Here the target is a minimum direct gap of 1.432 eV for W2SeS3 (single layer), within 0.040 eV, and the quantity we vary is the biaxial strain in its plane. Calculations are done with MS2 in GPAW 26.7.0. Each crystal structure was first relaxed with PBE, and the calculations started from these geometries. Keep in mind that calculations are available only at 0, +1, +2 and +4 %, so the answer has to be one of these settings.

At 0 %, the first calculation yields 1.783 eV.

Result of the first run, at an extreme setting: too high. Settings on one side are therefore excluded, and +1 % is run next. It gives 1.662 eV.

A straight line through the last two runs reaches the target at about +2.9 %. The nearest available setting is +2 %, which gives 1.550 eV.

Drawing a straight line through the last two results, we expect the target at about +3.1 %. The nearest setting we can use is +4 %, and it gives 1.355 eV.

The search ends without a match. The neighbouring settings +2 % and +4 % give results on either side of 1.432 eV, and both fall outside the tolerance. Of the two, +4 % comes closest, at 1.355 eV. Interpolating linearly between them puts the target at about +3.2 %.